# Finding the pressure that gives Mg2ZnO3 (Pmmm) a chosen minimum direct gap

At which pressure does the minimum direct gap of Mg2ZnO3 (Pmmm) reach 2.90 eV? We allow a tolerance of 0.01 eV and find the answer with PBE+D3(BJ) calculations in GPAW. The crystal structures used here were relaxed beforehand with a different method, PBEsol. Before we look for an answer, keep in mind that calculations can only be run at a fixed set of settings, namely 0, 1.5, 3, 4.5 and 6 GPa.

We begin at 4.5 GPa. This first run gives 2.85 eV. This is too low. From one run alone we cannot tell which way to move, so a second run is made at 1.5 GPa. It gives 2.74 eV. The last two runs define a straight line, and that line reaches the target near 5.9 GPa. The closest setting on offer is 6 GPa. It gives 2.90 eV. This is within the tolerance, so we stop. In total the search needed three runs.